The search covers 8 sheets that contain calcium, with the goal of an ionisation energy of 8.033 eV to within 0.030 eV. Candidates are calculated one by one with PBE+D3(BJ) as implemented in GPAW.

The table below lists the mean nearest-neighbour distance of each candidate, taken from earlier calculations.

```
candidate,form,mean nearest-neighbour distance (Å)
CaMgCl4,2 layers,2.55
CaCdCl4,single layer,2.67
CaZnCl4,single layer,2.53
CaCdBr4,2 layers,2.82
CaHgCl4,single layer,2.72
CaCl2,"parallel, Cl over Ca",2.74
CaMg2Cl6,single layer,2.53
CaMg2I6,2 layers,2.94
```

Earlier results for sheets that contain calcium show that those with a larger mean nearest-neighbour distance mostly have a lower ionisation energy. This guides the choice of candidates. The first candidate is CaHgCl4, whose ionisation energy comes out as 7.762 eV. The value falls short of the target. The next choice is CaCdCl4, which has a smaller mean nearest-neighbour distance of 2.67 Å, and the calculation gives 8.052 eV. This crystal meets the target of 8.033 eV within the tolerance, and the search ends after two runs.